Target: a strain normal to the plane of -2.238 % for TaNbAs2 (Imm2), within 0.200 %. Parameter: biaxial strain in the (001) plane. Method: HSE06 in VASP. Only the settings -2.4, -1.2, +1.2 and +2.4 % can be run.

The search starts at -1.2 %, with a result of 1.149 %. A crystal that is stretched in a plane usually gets thinner across it, and the value so far is too high. The next run accordingly uses +2.4 % and yields -2.211 %. The result is within the tolerance, so no further runs are needed. Total: two runs.